Using PBEsol in VASP, we searched among 12 crystals that contain lanthanum for one whose bulk modulus is 27.6 GPa, allowing a deviation of 6.0 GPa, and calculated the candidates one by one.

The mean nearest-neighbour distance of each candidate is known from earlier calculations and is listed in the table below.

| candidate | structure | mean nearest-neighbour distance (Å) |
|---|---|---|
| La3MgO | Pm-3m | 2.7310 |
| LaCeO3 | P3m1 | 2.3785 |
| LaCu2Si2 | Fmmm | 2.5515 |
| LaPd3 | Cu3Au type | 2.9347 |
| LaY3Se4 | Pm-3m | 2.8931 |
| Ba2LaNbO6 | C2/m | 2.1675 |
| LaAl2BiO6 | Fm-3m | 2.0373 |
| CsLaCl4 | R-3m | 2.9222 |
| LaCu | CsCl type | 3.1088 |
| LaScO3 | cubic perovskite | 2.1813 |
| LiLa | CsCl type | 3.3001 |
| LaY3 | Cu3Au type | 3.5568 |

For crystals that contain lanthanum, previous results indicate that the bulk modulus tends to be lower where the mean nearest-neighbour distance is larger, and the choice of the next candidate followed this trend.

A first calculation, for LaY3Se4, yielded a bulk modulus of 84.3 GPa. That was higher than wanted, so the search continued with LiLa, which has a larger mean nearest-neighbour distance at 3.3001 Å. Its result was 22.3 GPa. With this result the sought crystal had been found, and no further candidates were examined.